# Target maximum zone-centre phonon frequency without LO shift for SiC (wurtzite): a search over biaxial strain in the (0001) plane

At which biaxial strain in the (0001) plane does the maximum zone-centre phonon frequency without LO shift of SiC (wurtzite) come to 803.5 cm⁻¹, within 1.0 cm⁻¹? Calculations with PBE, run in VASP 6.6.1, are used to settle this. No runs can be made between the listed settings, which are -1.5, -0.75, 0, +0.75 and +1.5 %.

A first calculation at 0 % yields 815.6 cm⁻¹.
The value lies above the target. Since one run alone does not reveal the direction, a second run is made at -1.5 %, which gives 829.5 cm⁻¹.
A straight line through the last two runs reaches the target at about +1.31 %. The nearest available setting is +1.5 %, which gives 803.4 cm⁻¹.
With this, the target of 803.5 cm⁻¹ is met within the tolerance, and no further runs are needed.